Runs with PBEsol in the unnamed code determine the pressure at which GaN (wurtzite) has a shortest interatomic distance of 1.949 Å, within 0.001 Å. Only the settings -2, -1, 0, 0.9, 2.1, 9, 15, 22.5 and 30 GPa are available for this search.

The search begins at 0 GPa, which yields 1.946 Å. The value so far is too low. Since pressure usually brings the atoms closer together, the search moves to -2 GPa, which gives 1.953 Å. A straight line through the two latest results meets the target near -0.86 GPa. The closest available setting is -1 GPa, which gives 1.949 Å. This result is close enough to 1.949 Å, and the search ends after three runs.